This search covers 12 crystals that contain iron. The aim is a mean nearest-neighbour distance of 2.55 Å, within 0.02 Å, calculated with PBE in VASP 6.6.1, one crystal after another.

Each candidate comes with a known mean atomic mass, as follows:

```
candidate             structure  mean atomic mass (u)
TaFe3                     Fm-3m                 87.12
LiFe2CuO6                   R32                 27.82
Fe4CoNi2Pt               P4/mmm                 74.35
Fe2CoNiB2                  Fmm2                 41.82
Sc3ZrHf2FeTe2              Amm2                 99.35
Fe2Sb                    P4/nmm                 77.82
Fe3Mo3GeSn                   Pm                 80.84
Fe3Ni2                     R-3m                 56.98
Fe3CoNiPd                  P4mm                 65.26
Sr2FeOsO6                P4/mmm                 51.73
GaFeO3         cubic perovskite                 34.71
Cr3Fe3Pb2                 P-6m2                 92.24
```

Within crystals that contain iron, earlier results show that a higher mean atomic mass mostly means a larger mean nearest-neighbour distance. The search relies on this rule for these crystals only. We begin the search at GaFeO3, which yields 2.02 Å. That is too low, so we move to a crystal with a higher mean atomic mass: Fe3Mo3GeSn, at 80.84 u. It gives 2.59 Å. We fit a straight line to the last two results and find a mean atomic mass of about 77.60 u. Among the rest, Fe2Sb (77.82 u) is nearest. It gives 2.55 Å. This crystal fits 2.55 Å, so the search closes after three runs.